Picking one of the crystals of space group I-4 by its band gap

The task was to find a crystal with a band gap of 1.3 eV, within 0.1 eV, among 13 crystals of space group I-4. Calculations used AM05 in SIESTA, one crystal after another.

The volume per atom of every candidate was already known from earlier calculations. Here they are.

```
candidate    volume per atom (Å³)
AlGaAu2S4                    21.0
ZrHfTiSiSe8                  22.1
Ga2CdO4                      14.5
BAsO4                        11.4
NaAl2AgTe4                   32.5
In2CdTe4                     35.0
BBiO4                        13.7
ZrHfTiSiS8                   18.7
Li3AgH8N4                     8.6
GaCuBTe4                     25.9
LaLuNb2O8                    12.8
Cu2ZnSnS4                    19.9
LaYNb2O8                     13.1
```

The choice followed earlier results for crystals of space group I-4. In these, the band gap was mostly smaller where the volume per atom was larger. First came GaCuBTe4. Its band gap was 0.0 eV. The value fell short, so we moved to a smaller volume per atom. ZrHfTiSiS8, at 18.7 Å³, gave 0.5 eV. That was too low. So a crystal with a smaller volume per atom came next: BBiO4, with 13.7 Å³. It gave 1.0 eV. From the last two results, a straight line pointed to a volume per atom near 10.7 Å³. We took BAsO4, whose volume per atom was 11.4 Å³. It gave 4.3 eV. The linear estimate gave a volume per atom of about 13.5 Å³. LaYNb2O8, at 13.1 Å³, was the nearest candidate left. Its result was 3.8 eV. The search ended without a match. The results so far and the search rule put the wanted volume per atom between 13.1 Å³ and 13.7 Å³. No untried candidate lay in that range. The closest result was that of BBiO4, at 1.0 eV.